**Finding the share of As replaced by N that gives Ga3In2As5 (C2) a chosen mean nearest-neighbour distance**

I wanted to know at which share of As replaced by N the mean nearest-neighbour distance of Ga3In2As5 (C2) reaches 2.0233 Å, within 0.0100 Å. I answered this with calculations using PBEsol in the unnamed code. Only the settings 0, 40, 60, 80 and 100 % are open to calculation here.

At 100 %, the first run gives 1.9905 Å. At the extreme setting used first, the result was too low. I therefore turned to the remaining side and ran 60 %, which gives 2.1022 Å. A straight line through the two latest runs points to about 88 %. The nearest available setting is 80 %, where I obtained 2.0486 Å. The search ends here without a match. 80 % and 100 % are neighbours among the available settings, and 2.0233 Å lies between their results. Neither result is within the tolerance. Of the two, 80 % comes closest with 2.0486 Å. A linear interpolation places the target at about 89 %.

The runs described above are listed below in chronological order.

\begin{tabular}{lr}
\hline
share replaced (\%) & mean nearest-neighbour distance (Å) \\
\hline
100 & 1.9905 \\
60 & 2.1022 \\
80 & 2.0486 \\
\hline
\end{tabular}